Calculations with G0W0@PBEsol, performed in VASP, are used to find the biaxial strain in the (001) plane that brings the minimum direct gap of KNbO3 (cubic perovskite) to 3.195 eV within 0.008 eV. The geometries were not relaxed in these calculations but had been optimized earlier with PBEsol. Only the settings 0, +0.75, +1.5 and +2.25 % could be sampled in the runs.

Starting at +2.25 %, the calculation yields 3.132 eV.

With the first run placed at the extreme setting and its value too low, all remaining candidates lay on one side. Of these, +1.5 % was calculated next and yielded 3.195 eV. This is within the tolerance of the target, 3.195 eV, and the search was ended after two runs.